Which of the films with (010) faces has the wanted ionisation energy

Task: among 10 films with (010) faces, identify one whose ionisation energy is 4.972 eV to within 0.040 eV. The ionisation energy is obtained with HSE06 calculations in VASP, one crystal at a time. The geometries used here come from relaxations with r2SCAN. From earlier calculations, the band gaps of the candidates are as follows.

```json
[
  {"candidate": "ZnCd2Hg3Te3S3(010)", "crystal structure": "Cm", "film": "6.5 Å", "band gap (eV)": 1.80},
  {"candidate": "Mg2TaN3(010)", "crystal structure": "C2/m", "film": "13.9 Å", "band gap (eV)": 1.17},
  {"candidate": "GeSnSb2Te5(010)", "crystal structure": "Cm", "film": "12.4 Å", "band gap (eV)": 0.88},
  {"candidate": "NbVO5(010)", "crystal structure": "Cm", "film": "7.4 Å", "band gap (eV)": 3.35},
  {"candidate": "Mg5ZnO6(010)", "crystal structure": "Cmmm", "film": "6.3 Å", "band gap (eV)": 3.78},
  {"candidate": "Ge2TeSe(010)", "crystal structure": "Cm", "film": "8.1 Å", "band gap (eV)": 1.26},
  {"candidate": "Zn5Te4Se(010)", "crystal structure": "Cm", "film": "4.2 Å", "band gap (eV)": 3.30},
  {"candidate": "CuAgS(010)", "crystal structure": "Cmcm", "film": "10.1 Å", "band gap (eV)": 1.30},
  {"candidate": "HfGeN2O(010)", "crystal structure": "Cc", "film": "12.3 Å", "band gap (eV)": 2.98},
  {"candidate": "MgGeP2(010)", "crystal structure": "Pna2_1", "film": "8.2 Å", "band gap (eV)": 2.15}
]
```

In earlier results for films with (010) faces, the band gap and ionisation energy mostly rise together, a larger band gap going with a higher ionisation energy. This shapes the choice.

The calculation for Ge2TeSe(010), taken first, gives 5.206 eV. Since the value exceeds the target, we choose a smaller band gap: GeSnSb2Te5(010) (0.88 eV), which gives 4.802 eV. The linear estimate for the band gap is about 1.04 eV. The nearest candidate left is Mg2TaN3(010) (1.17 eV), giving 5.050 eV. Result: no crystal found. On the evidence so far and the rule behind the search, the band gap of the crystal sought is expected to lie between 0.88 eV and 1.17 eV. The remaining candidates all fall outside this range. For reference, the closest value was 5.050 eV, obtained for Mg2TaN3(010).